Here we search for the shear strain between [1-100] and [11-20] that gives Al2SbP (R3m) a band gap of 0.22 eV, with a tolerance of 0.01 eV, by running PBE calculations in VASP. Runs are available at 0, +1.2, +2.4 and +3.6 % and at no other settings.

We start at 0 % and get 0.33 eV. The value from the first run, made at the end of the range, is too high. The remaining settings all lie on one side, so +2.4 % comes next. It yields 0.22 eV. This is close enough: +2.4 % gives 0.22 eV, so the target of 0.22 eV is met after two runs.